Using LCBOP in LAMMPS, we look for the strain along a shortest lattice vector under uniaxial stress at which the minimum optical phonon frequency of C (single layer) equals 828.02 cm⁻¹ to within 0.80 cm⁻¹. Keep in mind that calculations are available only at -3, -1.5, 0, +1.5 and +3 %, so the answer has to be one of these settings.

A first run at 0 % gives 820.60 cm⁻¹. This is too low, and one run does not tell us which way to go. A second run at -1.5 % gives 815.96 cm⁻¹.

From the last two runs, a linear estimate gives roughly +2.4 %. The closest available choice is +3 %, where we find 827.51 cm⁻¹. This is within the tolerance, so the search stops here.